## Search over biaxial strain in the (001) plane for a set in-plane stress of BaZrTe6 (Amm2)

Aim: find the biaxial strain in the (001) plane at which BaZrTe6 (Amm2) has an in-plane stress of 1.738 GPa (tolerance 0.400 GPa). Method: PBE+D3(BJ), run in VASP 6.6.1. The available settings are -3, -1.5, +1.5 and +3 %. No runs are possible between or beyond them.

First run at -1.5 %: -2.360 GPa. +1.5 % next, because the value is too low and more stretching needs more tensile stress. Result: 1.881 GPa. This is close enough to 1.738 GPa, so the search ends here, after two runs.